Control of minimum direct gap in Ga7As6P (R3m) by biaxial strain in the (0001) plane

The task is to determine the biaxial strain in the (0001) plane at which the minimum direct gap of Ga7As6P (R3m) reaches 0.46 eV, within 0.01 eV. This is addressed by calculations with PBE in VASP. Only the following settings can be evaluated: -3.6, -2.4, -1.2 and 0 %.

At 0 %, the initial run gives 0.29 eV. The first run, at the extreme setting, fell short of the target. The search is thus confined to one side, and the next run, at -2.4 %, gives 0.44 eV. As the last step was in the right direction but too small, the setting is advanced to -3.6 %. The result is 0.46 eV. This meets the tolerance, and the search is complete after three runs.